### Screening crystals that contain hafnium for a target formation energy

One candidate at a time, the formation energy of 12 crystals that contain hafnium is calculated with PBE in VASP until one comes to −0.42 eV/atom within 0.09 eV/atom. The table sets out the volume per atom of every candidate, as known from earlier calculations.

| candidate | volume per atom (Å³) |
|---|---|
| HfW3Mo2N6 (C2/m) | 10.4 |
| HfSiGe2Sn4O16 (Fmmm) | 11.3 |
| Hf4AlCdC2 (P-6m2) | 17.2 |
| Hf3Ni4Si2Ge2 (Immm) | 14.5 |
| HfV2MoO8 (Cmmm) | 11.1 |
| HfGaHg (P-6m2) | 19.4 |
| Hf2Ti3W3Si8 (Pmm2) | 15.7 |
| Hf3Bi2S3 (P-62m) | 24.4 |
| Hf2VSb3 (Cmcm) | 21.5 |
| Li2HfMoO6 (C2) | 12.6 |
| HfGeO4 (I4_1md) | 11.3 |
| ZrHfTi2Cr2N6 (C2) | 10.3 |

In crystals that contain hafnium, as earlier results show, a higher formation energy mostly accompanies a larger volume per atom. The search uses this as a guide.

The first candidate is HfGeO4, with a formation energy of −2.50 eV/atom. That is too low. The next candidate has a larger volume per atom: Hf2VSb3 (21.5 Å³), which gives −0.37 eV/atom. The search ends with this crystal, which meets the target after two runs.